At which pressure does the volume per atom of NiGe (Pnma) reach 13.46 Å³, within 0.04 Å³? I answer this with PBE calculations in VASP. The available settings are 0, 3, 6 and 9 GPa, and I have no runs between them.

Starting at 0 GPa, I get 13.74 Å³.

The value so far is too high. Since pressure lowers the volume per atom, I moved to 3 GPa, which gave 13.45 Å³.

With this, the search is done. The result is within the tolerance, and it took two runs.